In8AsP7 (Cm): volume per atom against biaxial strain in the (010) plane

The task is to find the biaxial strain in the (010) plane for which the volume per atom of In8AsP7 (Cm) equals 26.44 Å³, allowing 0.05 Å³. Runs are done with PBE in VASP. The available settings are -3, -2, -1 and 0 %. No runs are possible between or beyond them.

Began at 0 % and got 26.82 Å³. −1 % next, because the value is too high and stretching a crystal usually gives it more volume. Result: 26.47 Å³. Inside the tolerance, so search finished. Total: two runs.